Task: find the strain along [0001] under uniaxial stress at which Ga2In2AsP3 (R3m) has a uniaxial stress of 4.218 GPa (tolerance 0.400 GPa). Method: r2SCAN, in VASP. Only the settings -3, -1.5, +1.5 and +3 % are available for calculation.

Starting at -3 %: -4.098 GPa.

It is known that more stretching needs more tensile stress. With the value too low, the search moves to -1.5 %, which gives -2.043 GPa.

By a straight line through the last two points, the target lies at about +3.1 %. Next run at +3 %, the nearest possible setting, gives 3.969 GPa.

That meets the target of 4.218 GPa within the tolerance, so no further run is needed.